The task is to find the pressure that gives Si5Ge3Sn4 (Cm) a change in volume per atom of -10.209 %, to within 0.400 %. The change in volume per atom is calculated with PBE in CP2K. Runs are possible at 2, 4, 6 and 8 GPa and at no other setting.

We begin at 8 GPa. The result is -11.115 %. With the first run at the edge of the range and its value too low, one side of the range is closed. The next run is at 6 GPa. Its value is -8.879 %. No available setting meets the target of -10.209 %. The two neighbouring settings 6 GPa and 8 GPa give results on either side of it. Both miss the tolerance. The nearest result is that of 8 GPa, which gives -11.115 %. Linear interpolation places the target at about 7.2 GPa.